A wanted mean nearest-neighbour distance for YScN2 (P3m1): finding the right strain along [0001] under uniaxial stress

The task is to find the strain along [0001] under uniaxial stress at which YScN2 (P3m1) has a mean nearest-neighbour distance of 2.341 Å, within 0.001 Å. For this, calculations are made with PET-MAD-S 1.6 in UPET 0.3.1. The choice of settings is limited, since a run can be set up only at 0, +1, +2 and +3 %.

The first run is made at +2 %, and a value of 2.346 Å is obtained. So far the result is too high. It is known that stretching a crystal usually moves its atoms apart. Accordingly, 0 % is tried next, and 2.335 Å is obtained. By a linear estimate through the last two points, about +1.1 % would be needed. The run is therefore made at +1 %, the nearest available setting, and gives 2.340 Å. This is within the tolerance, so the search is complete.